Which of 12 crystals that contain gallium has an effective electron mass of 0.216 mₑ, to within 0.020 mₑ? Calculations with r2SCAN in VASP, one candidate at a time, answer this. For the structures, we used geometries relaxed with PBE.

From previous calculations, the band gap of each candidate is as follows.

```json
[
  {"candidate": "Al2Ga2As3N", "structure": "C2", "band gap (eV)": 0.733},
  {"candidate": "YAl2Ga3N6", "structure": "Cm", "band gap (eV)": 2.407},
  {"candidate": "Ga2In3AsP4", "structure": "R3m", "band gap (eV)": 0.727},
  {"candidate": "NbGaO4", "structure": "Cmmm", "band gap (eV)": 1.978},
  {"candidate": "LaYAlGaO6", "structure": "R3", "band gap (eV)": 5.309},
  {"candidate": "AlGa4P5", "structure": "R3m", "band gap (eV)": 1.899},
  {"candidate": "AlGaSe3", "structure": "R32", "band gap (eV)": 0.345},
  {"candidate": "YGaO3", "structure": "R-3c", "band gap (eV)": 4.426},
  {"candidate": "GaAl3As4", "structure": "P-43m", "band gap (eV)": 1.375},
  {"candidate": "Al5Ga2InN8", "structure": "P-42m", "band gap (eV)": 2.870},
  {"candidate": "LuAlGaInO6", "structure": "Cm", "band gap (eV)": 2.790},
  {"candidate": "YGa2N3", "structure": "P3m1", "band gap (eV)": 1.774}
]
```

In earlier work on crystals that contain gallium, the effective electron mass has generally been larger where the band gap is larger, so we pick candidates with that in mind.

A first calculation, for Al2Ga2As3N, yields an effective electron mass of 0.114 mₑ. The value falls short of the target, which points to a larger band gap. The next candidate is GaAl3As4, with 1.375 eV, giving 0.153 mₑ. From a straight line through the last two results, the band gap we want is about 2.412 eV. The nearest remaining candidate is YAl2Ga3N6 (2.407 eV), giving 0.228 mₑ. That makes this the crystal we were after, and the search is complete.